I want to know at which biaxial strain in the (001) plane the density of NiPtGe2 (Pmn2_1) comes to 11.14 g/cm³, within 0.01 g/cm³. To find out, I run PBEsol calculations in VASP. The settings at which I am able to carry out runs are -1, -0.5, 0, +0.5 and +1 %.

The first run, at -0.5 %, gives 11.26 g/cm³. My result is too high at this point. Since stretching a crystal usually lowers its density, the next setting should be 0 %. It gives 11.22 g/cm³. A linear estimate based on the last two runs gives about +1.00 %. Since +1 % is the nearest setting available, I run it and find 11.14 g/cm³. With this I have reached 11.14 g/cm³ within the tolerance, after three runs in all.